Which biaxial strain in the (001) plane sets the volume per atom of Ge7C (C2/m) to a given value

Question: at what biaxial strain in the (001) plane does the volume per atom of Ge7C (C2/m) reach 20.241 Å³, within 0.030 Å³? I answered this with PBEsol calculations in GPAW. Only 0, +0.75, +1.5 and +2.25 % can be run, and nothing in between.

I began at 0 % and got 19.850 Å³. The value so far is too low. Since stretching a crystal usually gives it more volume, the next setting to try is +0.75 %, which gives 20.054 Å³. The last two runs, joined by a straight line, reach the target at roughly +1.44 %. At +1.5 %, the nearest possible setting, the result is 20.259 Å³. That is close enough to 20.241 Å³ to be within the tolerance, so no further runs are needed.